A minimum direct gap of 0.680 eV, within 0.090 eV, is the target for a search among 8 crystals that contain antimony. Each candidate is calculated in turn with mBJ in VASP. The geometries used here were obtained from an earlier relaxation with LDA.

Each candidate is listed below with its known mean atomic mass.

| candidate | mean atomic mass (u) |
|---|---|
| Al5SbAs2P2 (I-4m2) | 46.8 |
| Li2TaSbO6 (R3) | 41.3 |
| InSb (wurtzite) | 118.3 |
| In4SbAs2P (Pm) | 95.2 |
| InPb2SbO6 (P4/mmm) | 74.7 |
| WSb2O6 (Aea2) | 58.2 |
| AlSb (wurtzite) | 74.4 |
| Al2InSb3 (P3m1) | 89.0 |

Earlier results for crystals that contain antimony show that those with a higher mean atomic mass mostly have a smaller minimum direct gap. For crystals that contain antimony, this is used to guide the choice. The minimum direct gap of Li2TaSbO6, taken first, comes out as 4.872 eV. With the result too high, InSb is calculated next, as its mean atomic mass of 118.3 u is higher. The value obtained is 0.624 eV. The crystal sought is thereby found, and no further candidates are examined.